Target: a minimum direct gap of 9.02 eV ± 0.06 eV for Li2O (antifluorite). Setting varied: pressure. Method: G0W0@LDA, run in ABINIT 10.8.3. Relaxation of the structures was done first, with r2SCAN. Runs are possible only at the following settings: 0, 4, 8, 12 and 16 GPa.

At 0 GPa the first run gives 8.35 eV. An extreme setting was tried first, and its value is too low. The search therefore moves to the remaining side, starting with 4 GPa, which yields 8.72 eV.

A straight line through the last two runs reaches the target at about 7.2 GPa. The nearest available setting is 8 GPa, which gives 9.03 eV. This lies within the tolerance of the target, so no further run is needed. Total: three runs.

The table lists every run, in order of execution.

```
pressure (GPa),minimum direct gap (eV)
0,8.35
4,8.72
8,9.03
```